Which of the sheets that contain germanium has the electron affinity we want

Here there are 9 sheets that contain germanium, and the goal is the one whose electron affinity comes to 3.624 eV, within 0.060 eV. Each candidate is calculated separately with LDA, using SIESTA 5.4.2. All crystal structures had been relaxed with rev-vdW-DF2 before these calculations were run. To start with, this is the band gap of each candidate from earlier calculations:

```
candidate           form  band gap (eV)
MnGeP2Se6       2 layers            0.6
Sc2Ge2S5    single layer            1.0
GeSnSb4Te8  single layer            0.6
Ge2SeS      single layer            1.3
GeSe        single layer            1.1
Sc2Ge2Se5       2 layers            0.9
GeSnPI      single layer            1.0
GeSiO3      single layer            4.3
GeBi2Te4        2 layers            0.6
```

Among earlier results for sheets that contain germanium, those with a larger band gap mostly have a smaller electron affinity, so that is what guides the choice here. Beginning with GeSnSb4Te8, we get an electron affinity of 4.423 eV. The result is too high, so a crystal with a larger band gap comes next: GeSe, with a band gap of 1.1 eV. It gives 3.663 eV. That matches the target of 3.624 eV, so this is the crystal the search was after.